Selecting from crystals that contain aluminium by formation energy

Among 12 crystals that contain aluminium, a crystal with a formation energy of -1.608 eV/atom, within 0.060 eV/atom, is sought. The candidates are calculated individually with PET-MAD-S 1.6+D3(BJ) in UPET 0.3.1. Previous calculations give the following volumes per atom for the candidates.

| candidate | volume per atom (Å³) |
|---|---|
| InAlSb2 (R3m) | 31.61 |
| YSc2Al2N5 (R-3m) | 10.57 |
| AlIn4Sb5 (Imm2) | 33.24 |
| Al5In3As2P6 (C2) | 22.59 |
| Sc2Al2GaN5 (R-3m) | 9.54 |
| Al2B3As4P (Cm) | 16.32 |
| Al4AsP3 (Pm) | 20.85 |
| Al5GaN6 (P31m) | 10.47 |
| ZnAlGaS4 (I-4) | 20.51 |
| Al2GaAsP2 (P3m1) | 20.92 |
| YSc2Al3N6 (P2/m) | 10.78 |
| InAlN2 (R3m) | 12.77 |

For crystals that contain aluminium, previous results indicate that the formation energy is mostly higher where the volume per atom is larger. The choice of candidates is guided accordingly.

For the first candidate, Al2B3As4P, the formation energy comes out as -0.159 eV/atom. Being too high, the last result points to a smaller volume per atom. Sc2Al2GaN5, with 9.54 Å³, is calculated next and gives -1.552 eV/atom. With this result inside the tolerance, the crystal is identified and the search stops.